**The pressure needed for a given mean nearest-neighbour distance of VSe (Cmcm)**

The question here is at which pressure the mean nearest-neighbour distance of VSe (Cmcm) reaches 2.5371 Å, within 0.0030 Å. Calculations with PBEsol in VASP answer it. One thing to be aware of is that the setting cannot be varied freely. Runs are possible at 0, 2, 4 and 8 GPa and at no other values.

At 0 GPa, the starting point, the result is 2.5524 Å. The current result is too high, and pressure usually brings the atoms closer together. Putting those two together, the next setting to try was 4 GPa. It gave 2.5203 Å.

A straight line through the last two runs reaches the target at about 1.9 GPa. The nearest setting available is 2 GPa, which gives 2.5360 Å. Since this is within the tolerance, the search is finished, with three runs in total.